A search was made among 12 crystals that contain chlorine for a band gap of 3.432 eV, within 0.100 eV, with each candidate calculated in turn using PBEsol0 in VASP 6.6.1. These calculations were performed on structures relaxed in advance with PBE.

The following table gives the mean atomic mass of each candidate, which was known before the search began.

```
candidate           mean atomic mass (u)
LaCuSbCl (R3m)                     89.92
GeSnPb2Cl8 (P2/m)                  74.11
GePbCl4 (R-3m)                     70.27
RbNiCl3 (P6_3/mmc)                 50.10
KNaLi2I2Cl2 (R3m)                  50.08
NaAgCl2 (P3m1)                     50.44
LaCuAsCl (R3m)                     78.21
Hf4As2BrClO4 (P1)                  86.93
KLiICl (R3m)                       52.10
LaCuPCl (R3m)                      67.22
CsCu2Cl3 (Cmcm)                    61.06
Hf2AsClO2 (P2_1)                   83.23
```

In earlier results for crystals that contain chlorine, crystals whose mean atomic mass was higher mostly had a smaller band gap. Candidates were chosen with this in mind.

The first candidate was CsCu2Cl3, whose band gap came out as 4.318 eV.

Being too high, the result led to the choice of LaCuAsCl, a crystal with a higher mean atomic mass of 78.21 u, which yielded 3.390 eV.

This crystal satisfied the requirement of 3.432 eV, and the search closed after two runs.